The target is a lattice parameter a of 5.7306 Å for CuScO2 (R-3m), to within 0.0080 Å. The setting varied is share of Sc replaced by In, and each run uses r2SCAN in the unnamed plane-wave code. Of all possible settings, only 0, 33.3, 66.7 and 100 % are covered by calculations.

The first run, at 66.7 %, gives 5.6839 Å. The result falls short of the target. To find the direction, a second run follows at 100 % and yields 5.7284 Å. The search is complete after two runs, since the result lies within the tolerance.